Searching among crystals of space group C2/c for a target band gap

The question here is which of 11 crystals of space group C2/c has a band gap of 3.10 eV, within 0.30 eV. The band gap is calculated for one candidate at a time with mBJ in VASP 6.6.1. All calculations start from structures relaxed earlier with PBEsol. The following table gives the known mean atomic mass of every candidate.

| candidate | mean atomic mass (u) |
|---|---|
| V2O5 | 26 |
| SbSe2 | 93 |
| Al2SiO5 | 20 |
| K2Sn2Se5 | 79 |
| Ta2O5 | 63 |
| Li2ZrO3 | 26 |
| CdSe2O5 | 44 |
| Nb2O5 | 38 |
| SbS2 | 62 |
| SbO2 | 51 |
| RbLiF2 | 33 |

Within crystals of space group C2/c, earlier results show that the band gap is mostly smaller where the mean atomic mass is higher. This tendency guides the selection.

1. For RbLiF2, the first candidate, the band gap comes out as 10.03 eV.
2. Too high a result points to a higher mean atomic mass, and SbSe2, at 93 u, is calculated next, yielding 0.50 eV.
3. From a straight line through the last two points, a mean atomic mass of about 77 u should meet the target. The nearest candidate left is K2Sn2Se5, at 79 u, giving 1.54 eV.
4. A straight line through the last two results puts the target at a mean atomic mass of about 58 u. Of the candidates left, SbS2 comes nearest at 62 u, and it gives 0.66 eV.
5. Contrary to expectation, the value for SbS2 moves away from the target. Clearly mean atomic mass is not the only factor, and the search continues. Next comes Nb2O5, chosen for its lower mean atomic mass of 38 u because the last result was too low, and it yields 3.31 eV.

The tolerance is satisfied, which identifies this crystal as the one the search was looking for.